Using the unnamed code with r2SCAN, we search for the biaxial strain in the (001) plane at which TbCuAs2 (P4/nmm) has a mean nearest-neighbour distance of 2.6770 Å, to within 0.0020 Å. Runs can be done at -0.75, 0, +0.75 and +1.5 %, but not at any setting in between or beyond.

The first run, at 0 %, gives 2.6731 Å. The current result is too low. Given that stretching a crystal usually moves its atoms apart, the setting +1.5 % is the sensible next step, and it yields 2.6948 Å. The runs at 0 % and +1.5 % fall on either side of the target. A run at +0.75 %, in between, gives 2.6839 Å. The target of 2.6770 Å sits between the results of two neighbouring settings, 0 % and +0.75 %, but neither result is close enough. 0 % is the nearer of the two, with 2.6731 Å. Joining the two results with a straight line gives an estimate of about +0.27 %.